## Selecting from crystals of space group P4_2/mmc by their transverse speeds of sound

Which of 11 crystals of space group P4_2/mmc has a transverse speed of sound of 1.9 km/s, within 0.1 km/s? To find out, the transverse speed of sound is calculated with MACE-MPA-0 in MACE for one candidate at a time.

Each candidate's mean atomic mass is known beforehand and appears in the table below.

```
candidate   mean atomic mass (u)
TaW3                      183.12
LaTiAlPbO6                 51.70
PtS                       113.57
MnPtGe                    107.55
BaSrZrSnO6                 53.09
LaNbAlPbO6                 56.20
BaSrZrPbO6                 61.94
PdS                        69.24
NbNiSi                     59.89
MnPtBi                    153.00
CuO                        39.77
```

For crystals of space group P4_2/mmc, earlier results link a higher mean atomic mass to a lower transverse speed of sound in most cases. The choice of the next candidate follows this rule. The first candidate is CuO, whose transverse speed of sound comes out at 2.1 km/s. Since the value exceeds the target, the search moves to LaTiAlPbO6, whose mean atomic mass of 51.70 u is higher. Its result is 3.7 km/s. Against expectation, the calculation for LaTiAlPbO6 leads away from the target. Since the mean atomic mass does not account for everything, more candidates have to be tried. With the last value too high, MnPtBi is taken next, as its mean atomic mass (153.00 u) is higher. The calculation yields 1.5 km/s. This is too low, so a crystal with a lower mean atomic mass comes next: MnPtGe, with 107.55 u. It gives 1.6 km/s. Since the value falls short of the target, the search moves to PdS, whose mean atomic mass of 69.24 u is lower. Its result is 1.9 km/s. With this result inside the tolerance, the search among the crystals stops here.